## Which pressure gives WMoO6 (P4/mmm) the wanted lattice parameter a

The question was at which pressure the lattice parameter a of WMoO6 (P4/mmm) reached 3.7486 Å, within 0.0050 Å. We answered it with r2SCAN calculations in the unnamed plane-wave code. Runs were possible only at 0, 3, 6 and 12 GPa.

First we tried 6 GPa. That gave 3.7637 Å.

The current value was too high. The next step followed from the fact that pressure usually shortens the lattice parameters. We chose 12 GPa. It gave 3.7372 Å.

We stopped here. The neighbours 6 GPa and 12 GPa gave results on either side of the target of 3.7486 Å, but both fell outside the tolerance. The closer was 12 GPa, at 3.7372 Å. Interpolating linearly between them gave roughly 9.4 GPa.